To find out at which share of Ge replaced by Si the lattice parameter a of ZnGeO3 (R3c) equals 5.02 Å within 0.01 Å, a series of r2SCAN runs was made in the unnamed code. The available runs cover 0, 25, 75 and 100 %, and nothing in between or beyond.

Starting at 100 %, we get 4.84 Å. At the end of the range, the first run gave a value that is too low. That leaves settings on one side only. Next is 75 %, which gives 4.89 Å. The last two points, joined by a straight line, hit the target at about 10 %. At 0 %, the nearest setting on offer, the result is 5.02 Å. That is within the tolerance, so the search stops here.